The question for CaGa2P2 (P6_3/mmc) is at which pressure its density reaches 3.80 g/cm³, within 0.01 g/cm³. We are answering it with PBE calculations in VASP 6.6.1. Runs are only possible at 0, 1, 2 and 3 GPa.

Starting from 0 GPa, we get 3.74 g/cm³. Our current value is too low, and pressure raises the density. That tells us which side to search, so the next setting was 1 GPa, giving 3.80 g/cm³. We are now within the tolerance of the target, so no further runs are needed. In total the search took two runs.